The question is which of 11 crystals of three elements has a shear modulus of 30 GPa, within 5 GPa. The shear modulus is calculated with PET-OMAD-S+D3(BJ) in UPET, one candidate at a time. Values of the volume per atom from earlier calculations are available for all candidates and are given in the table.

```
candidate         volume per atom (Å³)
Si4SnC5 (R3m)                    11.20
YSc2N3 (P-3m1)                   11.87
WMo3S8 (Pmm2)                    16.34
YAl4N5 (I4/m)                     9.50
In8Se5S3 (Cm)                    26.34
Hf3Si3N8 (C2)                    11.31
Al3AsP2 (Imm2)                   20.67
AlGa2Sb3 (P3m1)                  27.73
Al2In3As5 (Imm2)                 25.14
AlB5P6 (P-6m2)                   16.42
AlInO3 (R3m)                     10.77
```

For crystals of three elements, earlier calculations indicate that the shear modulus is mostly lower where the volume per atom is larger. The search made use of this. The first candidate is YAl4N5, whose shear modulus comes out as 155 GPa. Since the value exceeds the target, the next candidate is Al2In3As5, whose volume per atom is larger at 25.14 Å³. Its result is 28 GPa. The calculation for Al2In3As5 yields 28 GPa, in agreement with the target of 30 GPa.